This part of the data set asks at which biaxial strain in the (0001) plane the density of states near the Fermi level of Co2Ni2Pt (R-3m) reaches 1.217 states/eV per atom, within 0.006 states/eV per atom. The answer comes from calculations with PBE in SIESTA 5.4.2. The geometries were not relaxed with the method used for the values here, but with PBEsol. Calculations exist at -0.8, 0, +0.8 and +1.6 %. Settings in between were not run.

The first setting tried is 0 %, and the result is 1.203 states/eV per atom.

That is too low, but one result alone does not tell which way to move. So the next run is at -0.8 %, which gives 1.175 states/eV per atom.

The direction was wrong, so the next setting is +0.8 %, on the opposite side. The result is 1.233 states/eV per atom.

No setting meets the tolerance. The target of 1.217 states/eV per atom lies between the results for 0 % and +0.8 %, which are neighbouring settings, but neither result is close enough. The closest is 0 %, with 1.203 states/eV per atom. A straight line between the two results reaches 1.217 states/eV per atom at about +0.37 %.